**Tuning the shortest interatomic distance of Ta (bcc) by shear strain ε_xy**

The shear strain ε_xy required for Ta (bcc) to have a shortest interatomic distance of 2.825 Å, within a tolerance of 0.002 Å, is found through a series of r2SCAN calculations in the unnamed plane-wave code. Calculations are available only at the settings 0, +0.29, +0.57, +0.86, +1.14, +1.43, +1.71 and +2 %.

The first run, at +0.29 %, gives 2.858 Å. The value is above the target, but one result cannot show how the setting should change. A second run at +1.43 % gives 2.836 Å.

By a linear estimate through the last two points, the target lies at about +2.00 %. The next run therefore uses +2 % and gives 2.825 Å. The target of 2.825 Å is thereby met within the tolerance, and the search ends after three runs.